Looking for the right minimum direct gap among crystals that contain gallium

Using PBEsol+D3(BJ) in GPAW 26.7.0, we look for a crystal with a minimum direct gap of 1.24 eV, within 0.09 eV, among 15 crystals that contain gallium. The candidates are calculated one by one. For each candidate, the volume per atom is known from earlier calculations, as shown in the table.

| candidate | structure | volume per atom (Å³) |
|---|---|---|
| AlGa5P6 | C222 | 20.11 |
| Ga2SeS | P3m1 | 21.83 |
| GaAlN2 | R3m | 11.03 |
| AlGa2As3 | Imm2 | 22.38 |
| Ga2SeS | P6_3mc | 21.91 |
| GaAlN2 | P3m1 | 11.03 |
| GaP | wurtzite | 20.12 |
| Li2Ga2TeS3 | C2 | 21.23 |
| GaSe | P6_3mc | 23.19 |
| Ga8Te2Se3S3 | P3m1 | 23.31 |
| AlGa2Sb3 | P3m1 | 27.86 |
| Ga4SbAsP2 | Amm2 | 22.44 |
| GaAlP2 | R3m | 20.10 |
| AlGa2P3 | P3m1 | 20.11 |
| Ga6AsP5 | Pmm2 | 20.48 |

We pick candidates with one trend in mind. In earlier results for crystals that contain gallium, a larger volume per atom mostly came with a smaller minimum direct gap.

The first candidate is GaSe, and its minimum direct gap comes out as 0.84 eV. We need a higher result, which points to a smaller volume per atom. Li2Ga2TeS3, with 21.23 Å³, gives 2.53 eV. Fitting a straight line through the last two results, the target lies near a volume per atom of 22.73 Å³. So we try Ga4SbAsP2, with a volume per atom of 22.44 Å³, and obtain 0.19 eV. From a linear estimate based on the last two runs, the target should lie at a volume per atom near 21.90 Å³. The closest candidate left is Ga2SeS (P6_3mc), with 21.91 Å³. Its result is 1.19 eV. This lies within the tolerance of the target, so we have found our crystal.